MnAu2 (I4/mmm): the thickness of a film with (001) faces at which a target net spin moment per atom is reached

The net spin moment per atom of MnAu2 (I4/mmm) is to be brought to 1.516 μB, within 0.005 μB, by choice of the thickness of a film with (001) faces. Runs at several settings are calculated with r2SCAN in VASP. The crystal structures had been relaxed with PBEsol before these calculations. The runs are restricted to 4.3, 8.7, 13 and 17.4 Å.

The first run is made at 13 Å, and 1.472 μB is obtained. This lies below the target. To see which way to go, a second run is made at 8.7 Å, which gives 1.515 μB. The result lies close enough to the target, and no further runs are needed. In total, two runs were made.